We want the pressure at which the lattice parameter a of MnCdFePb (P4mm) reaches 3.3272 Å, within 0.0040 Å, and we find it with PBEsol calculations in VASP. The runs are limited to 0, 1.5, 3, 4.5 and 6 GPa, and nothing in between.

We begin with 0 GPa, which gives 3.4042 Å.

Right now we are too high. Here the physics helps: pressure usually shortens the lattice parameters. That points us to 3 GPa, which gives 3.3626 Å.

We take a linear estimate through the last two runs: about 5.6 GPa. The nearest available setting, 6 GPa, gives 3.3299 Å.

This one lands close enough to 3.3272 Å, inside the tolerance, and the search ends.